### Search among crystals that contain titanium for a given longitudinal speed of sound

This section looks among 15 crystals that contain titanium for one whose longitudinal speed of sound lies within 0.200 km/s of 8.528 km/s. Each candidate was calculated in turn with PET-OMAD-S in UPET.

The mean atomic mass of each candidate is already known and is listed below.

| candidate | mean atomic mass (u) |
|---|---|
| ScTi2N3 (Immm) | 30.45 |
| TiWSi2 (P-6m2) | 71.97 |
| TiNbIr6 (P-6m2) | 161.76 |
| Ti5Se3S (Cm) | 56.48 |
| TiAl2 (Cmcm) | 33.94 |
| Ti2NbN2 (R3m) | 43.33 |
| Ti3V3GaGe (R3) | 54.85 |
| Ti3AlN4 (Pm-3m) | 28.33 |
| TiNbMo2 (P2/m) | 83.17 |
| Na2TiWO6 (R3) | 37.37 |
| Ti2WSi5Ge (C2) | 54.74 |
| Hf2TiCN2 (P3m1) | 74.15 |
| ZrTi4N5 (I4/m) | 35.27 |
| TiTa2Ru3 (P4/mmm) | 118.83 |
| Ti2VCN2 (I4/mmm) | 31.12 |

In earlier results for crystals that contain titanium, those with a higher mean atomic mass mostly had a lower longitudinal speed of sound. I relied on this when choosing the next candidate.

I began with TiTa2Ru3, which gave 5.065 km/s. With the result too low, a lower mean atomic mass was called for, and Ti2NbN2 (43.33 u) came next, giving 7.304 km/s. The value was too low. ScTi2N3 has a lower mean atomic mass (30.45 u) and gave 9.389 km/s. A straight line through the last two results put the target at a mean atomic mass of about 35.77 u. Of the remaining candidates, ZrTi4N5 came nearest (35.27 u) and gave 8.646 km/s. The calculation for ZrTi4N5 gave 8.646 km/s, which meets the target of 8.528 km/s.